Which of 12 films with (010) faces has a surface energy of 0.70 J/m², to within 0.04 J/m²? To answer this, the surface energy is calculated candidate by candidate with PET-MAD-S 1.6+D3(BJ), using UPET.

The table below gives, for each candidate, the mean nearest-neighbour distance obtained in earlier calculations.

| candidate | crystal structure | film | mean nearest-neighbour distance (Å) |
|---|---|---|---|
| BaGa2As2(010) | P2_1/c | 20.2 Å | 2.61 |
| In3AsP2(010) | Imm2 | 12.8 Å | 2.54 |
| MgCd3O4(010) | Amm2 | 13.0 Å | 2.04 |
| Ag2GeS3(010) | Cmc2_1 | 7.0 Å | 2.27 |
| Cd4SeS3(010) | Cm | 10.6 Å | 2.51 |
| Sc2InN3(010) | Immm | 4.5 Å | 2.21 |
| Sc4AlInN6(010) | Cmmm | 20.2 Å | 2.14 |
| ZnCdSb3I(010) | Cc | 10.0 Å | 2.73 |
| AlIn2As2P(010) | Cm | 6.2 Å | 2.45 |
| AlGaSe3(010) | Cm | 5.7 Å | 2.36 |
| Zn3SeS2(010) | Imm2 | 11.6 Å | 2.30 |
| YSc2InN4(010) | C2/m | 6.6 Å | 2.11 |

Earlier results for films with (010) faces show that those with a larger mean nearest-neighbour distance mostly have a lower surface energy, and this guides the choice of the next candidate.

We begin with In3AsP2(010), and the calculation gives 0.85 J/m². Since the result lies above the target, we turn to a crystal with a larger mean nearest-neighbour distance, namely BaGa2As2(010) at 2.61 Å. It gives 1.01 J/m². The result for BaGa2As2(010) moved away from the target, contrary to the rule of thumb, so the mean nearest-neighbour distance is evidently not the only factor. The search continues nonetheless. To bring the value down toward the target, a crystal with a larger mean nearest-neighbour distance is chosen next: ZnCdSb3I(010), at 2.73 Å, which gives 0.71 J/m². This lies within the tolerance around the target of 0.70 J/m², so this crystal is the one sought, found after three runs.